The aim is to set the share of N replaced by P so that BN (Fmm2) reaches a band gap of 0.42 eV, to within 0.02 eV. Calculations with LDA in GPAW with local orbitals are used for this. Before these calculations, each crystal structure had been relaxed with r2SCAN+rVV10. Only a fixed set of settings is allowed: 0, 25, 50, 75 and 100 %.

The first run is at 0 %. It gives 3.21 eV.

Starting at an extreme setting gave a value that was too high. Only one direction is now open. The next run uses 50 % and returns 0.41 eV.

The result of 0.41 eV at 50 % is within tolerance. That took two runs in all.

If the runs are interpolated, exactly 0.42 eV falls at about 49.8 %.